The lattice parameter a of Li2CO3 (C2/c) is to be brought to 10.345 Å, within 0.100 Å, by choosing the share of O replaced by S. Each run is a PBEsol calculation in VASP 6.6.1. The available settings are 0, 16.7, 66.7 and 100 %. Runs cannot be performed anywhere else.

We start at 16.7 % and obtain 8.893 Å.

Too low, but the direction cannot be judged from one point. A second run at 66.7 % gives 9.478 Å.

The last step went the right way but not far enough, so we go on to 100 %. It gives 10.338 Å.

This falls within the tolerance, which ends the search.